The question is at which strain along [001] under uniaxial stress the volume per atom of Al2SbAs (P-4m2) reaches 25.912 Å³, within 0.020 Å³. This is answered by calculations with PBEsol in VASP. Calculations can be carried out at -2.4, -1.2, 0, +1.2 and +2.4 % only.

The initial run was done at 0 % and yields 26.004 Å³. The value so far is too high. Since stretching a crystal usually gives it more volume, the next run uses -1.2 %, which gives 25.902 Å³.

The result is close enough to the target of 25.912 Å³, and two runs were needed in total. Interpolating between the runs, a value of exactly 25.912 Å³ is estimated at about -1.08 %.